Using PBEsol in SIESTA, we calculate the maximum atomic spin moment of 10 crystals that contain gold one after the other until one reaches 0.476 μB within 0.100 μB. We take the crystal structures from relaxations carried out beforehand with PBE.

Previous calculations provide the density of states near the Fermi level of all candidates, and the following table summarizes them.

| candidate | DOS within 0.2 eV of the Fermi level (states/eV per atom) |
|---|---|
| Co2Au3 (R-3m) | 1.157 |
| CuAuPtRu (Pmm2) | 1.109 |
| Fe2CuAuBi2 (P-4m2) | 0.955 |
| Cs2MnAuCl6 (P-3m1) | 0.605 |
| CoCuAu2Pd2 (Pm) | 0.988 |
| FeCuAuPt (Pmm2) | 0.709 |
| Ni5Au2 (C2/m) | 1.773 |
| CoCuAuPt (Pmm2) | 0.922 |
| VAu4 (I4/m) | 0.991 |
| NiCuAuPt (Pmm2) | 1.091 |

The choice of the next candidate follows a trend seen in earlier results for crystals that contain gold: a higher density of states near the Fermi level mostly comes with a smaller maximum atomic spin moment. We begin with NiCuAuPt, which gives 0.613 μB. The value lies above the target. We therefore choose CuAuPtRu, with a higher density of states near the Fermi level of 1.109 states/eV per atom, and obtain 0.459 μB. The crystal therefore satisfies the condition, and the search stops here.